Runs with HSE06@PBE in GPAW 26.7.0 are used to find the biaxial strain in the (001) plane at which LiInO2 (I4_1/amd) reaches a band gap of 3.257 eV. A deviation of up to 0.007 eV is accepted. The geometries used here were relaxed with PBEsol first. The settings available for runs are -2.4, -1.2, 0, +1.2 and +2.4 %, and no others.

First run: at −1.2 %, the value is 3.281 eV.

Too high so far. To find the direction, we try −2.4 %. The result is 3.253 eV.

The tolerance is met, so the search ends. It took two runs in total.

Between the runs, the interpolated setting for exactly 3.257 eV is about −2.23 %.